**Search among crystals of four elements for a target minimum direct gap**

Among 9 crystals of four elements, a crystal with a minimum direct gap of 2.37 eV (tolerance 0.20 eV) is sought. Each candidate is calculated separately with G0W0@r2SCAN in VASP. Prior to these calculations, all structures were relaxed with r2SCAN+D3(BJ). For guidance, the previously known mean atomic mass of each candidate is listed.

| candidate | mean atomic mass (u) |
|---|---|
| TiP2O6F2 (P-3m1) | 22.2 |
| Zr2Sn2SeS7 (P3m1) | 60.3 |
| TiN2O6F2 (P-3m1) | 19.1 |
| GaInSeS2 (Cmc2_1) | 65.5 |
| GaBAsN (P-6m2) | 42.4 |
| Na2La2SbCl5 (I4/mmm) | 62.3 |
| TiAs2O6F2 (P-3m1) | 30.2 |
| TiSb2O6F2 (P-3m1) | 38.7 |
| Hf2Sn2SeS7 (P3m1) | 74.8 |

For crystals of four elements, earlier results indicate that mean atomic mass and minimum direct gap mostly move in opposite directions: a higher mean atomic mass goes with a smaller minimum direct gap. This relation is used to select candidates.

For TiP2O6F2, the first crystal calculated, the minimum direct gap comes out as 4.99 eV. Above target. Selecting a higher mean atomic mass: Zr2Sn2SeS7, mean atomic mass 60.3 u, result 2.18 eV. This is the crystal that was looked for. No further candidates are examined.